We searched for the thickness of a hydrogen-capped film with (11-20) faces at which Ge (P6_3/mmc) had a minimum direct gap of 1.81 eV, allowing a deviation of 0.09 eV. All runs used PBEsol+D3(BJ) in SIESTA. The structures used here came from an earlier relaxation with r2SCAN. We could only run calculations at 4, 6, 8 and 10 Å, so we limited the search to these settings.

We began with a run at 6 Å, which gave 2.48 eV.

That was too high. To learn which way the value changed, we ran a second calculation at 4 Å, which gave 3.27 eV.

The change went against us, so we tried 8 Å on the opposite side. It gave 1.86 eV.

That was close enough, and the search ended here.